Finding the biaxial strain in its plane that gives Hf2TiSe3S3 (single layer) a wanted film height

Question: what biaxial strain in its plane gives Hf2TiSe3S3 (single layer) a film height of 3.00 Å, within 0.01 Å? Runs at several settings with PBE in GPAW 26.7.0 answer it. Possible runs are restricted to the settings 0, +1, +2 and +3 %.

We start at +2 % and obtain 2.93 Å. The value is below the target. With a single point the direction is not yet known, so we try 0 % next and get 3.00 Å. That is close enough to the target 3.00 Å, and the search ends after two runs.